We wish to determine the biaxial strain in the (0001) plane for which Sc2InN3 (P-3m1) has a minimum optical phonon frequency of 141 cm⁻¹, allowing a tolerance of 1 cm⁻¹. Each trial is a calculation with PET-MAD-S 1.6, carried out in UPET 0.3.1. Only the settings -2.4, -1.2, 0, +1.2 and +2.4 % may be used for runs. Intermediate values are not accessible.

The calculation at 0 %, our starting point, gives 134 cm⁻¹. This is too low. With a single run the direction is not yet known, so a second run is made at −1.2 %. It gives 138 cm⁻¹.

A straight line through the last two runs reaches the target at about −2.1 %. The nearest available setting is −2.4 %, which gives 141 cm⁻¹. The result is within the tolerance, so the target of 141 cm⁻¹ is met and no further runs are needed.

We now collect the runs described above in a single table, keeping the order in which they were made.

```
strain (%)  min. optical phonon at Γ (cm⁻¹)
0                                       134
−1.2                                    138
−2.4                                    141
```